### Tuning the density of Cs4PF (Pmn2_1) by biaxial strain in the (001) plane

Search over biaxial strain in the (001) plane for Cs4PF (Pmn2_1). Target density: 3.557 g/cm³ within 0.010 g/cm³. Each run is a PBEsol calculation in VASP 6.6.1. The available settings are 0, +1.5, +3 and +4.5 %. No others can be run.

Starting point: +1.5 %. Result: 3.591 g/cm³. The value so far is too high. It is known that stretching a crystal usually lowers its density. So the next setting is +4.5 %. It gives 3.459 g/cm³. +1.5 % and +4.5 % bracket the target. So +3 % is tried next. Result: 3.525 g/cm³. No setting reaches the target of 3.557 g/cm³. The neighbouring settings +1.5 % and +3 % give results on either side of it. Neither result is within the tolerance. The closer one is +3 %, with 3.525 g/cm³. A straight line between the two results reaches the target at about +2.3 %.